Among 9 films that contain antimony, I search for an electron affinity of 4.318 eV within 0.070 eV, using PBE in VASP 6.6.1 for one candidate after another. All structures come from an earlier relaxation with PBEsol.

Earlier calculations provide the band gap for each candidate, as follows.

```
candidate         crystal structure                    film  band gap (eV)
Sb2PClO(100)                 P4/nmm                   7.8 Å           0.55
Al2B3SbN6(11-20)                  –  8 Å, Sb at the surface           2.56
LaSbO4(100)                    Pbcn                   8.1 Å           2.52
AlB2Sb2As(11-20)               P3m1                   7.6 Å           0.40
IrSbTe(100)                  Pca2_1                   6.4 Å           0.45
VGe2Sb(11-20)                   R3m                   3.6 Å           0.30
AlIn2Sb2P(010)                 Imm2                  11.0 Å           0.31
Si6Sb2N4O3(010)                   –  8 Å, Sb at the surface           1.40
AlGa4Sb5(11-20)                 R3m                   8.7 Å           0.58
```

For films that contain antimony, a larger band gap has mostly gone with a smaller electron affinity in earlier results, and this guided my choice.

I start with VGe2Sb(11-20), whose electron affinity comes out at 4.402 eV. Too high, so next comes AlB2Sb2As(11-20) with a larger band gap of 0.40 eV, giving 4.434 eV. The result for AlB2Sb2As(11-20) moved away from the target, against the rule of thumb, so the band gap is not all that counts. I continue the search. To bring the value down, I pick Sb2PClO(100), with a larger band gap (0.55 eV), and get 4.184 eV. From a straight line through the last two points, the target should lie at a band gap of about 0.47 eV. Among the remaining crystals, IrSbTe(100) at 0.45 eV is closest. It gives 4.362 eV. This crystal meets the target of 4.318 eV, which ends the search.